**Which of the crystals that contain aluminium reaches a target effective hole mass**

We search 11 crystals that contain aluminium for one with an effective hole mass of 0.105 mₑ within 0.010 mₑ, calculating the effective hole mass with PBE in VASP for one candidate at a time.

The following table gives the minimum direct gap of each candidate as obtained in earlier calculations.

```
candidate,structure,minimum direct gap (eV)
Al2Ga4As3P3,P-4m2,1.2
Al3InSb4,Amm2,0.7
Y2ScAlN4,R-3m,1.3
Al2In2AsP3,R3m,1.2
Al2Ga2InP5,Cm,1.7
AlGaTlP3,Imm2,0.7
AlGaBSb3,C222_1,0.5
Y2Sc3Al2N7,Imm2,0.7
AlGaSb2N4,Pm,0.8
AlGa7As7P,Cm,0.4
Al3Ga2InP6,P31m,1.6
```

For crystals that contain aluminium, earlier results link a larger minimum direct gap to a larger effective hole mass in most cases, which directs the search. The search begins with AlGaTlP3, which yields 0.153 mₑ. The value exceeds the target, and we choose AlGaBSb3, whose minimum direct gap is smaller at 0.5 eV. It gives 0.107 mₑ. The result identifies this crystal as the one sought.